This search went through 9 crystals that contain indium to find one with a density of 5.61 g/cm³, within 0.04 g/cm³, with the density obtained for each candidate in turn from LDA calculations in CP2K 2026.2.

The mean atomic mass of each candidate was already known and is listed below.

```
candidate    structure  mean atomic mass (u)
Sc2AlIn2N5        Imm2                 41.66
GaIn4BAs6           Cm                 82.45
GaIn2As3         I-4m2                 87.35
GaIn2Sb3         I-4m2                110.77
Ga6In2TeSe7       P3m1                 83.02
AlInB2N4         P-4m2                 27.43
GaIn2As3          P3m1                 87.35
AlGaIn2P4           Pm                 56.28
GaIn2Bi3         I-4m2                154.38
```

The choice of the next candidate followed earlier results for crystals that contain indium, in which a higher mean atomic mass was mostly accompanied by a higher density.

The calculation for the first candidate, AlGaIn2P4, gave 4.19 g/cm³. The value fell short of the target, so the search turned to a crystal with a higher mean atomic mass, GaIn2Sb3 at 110.77 u. The result was 5.80 g/cm³. That was too high, so a crystal with a lower mean atomic mass came next: GaIn2As3 (I-4m2), whose mean atomic mass was 87.35 u. It gave 5.63 g/cm³. With this result close enough to 5.61 g/cm³, the search among the crystals was complete.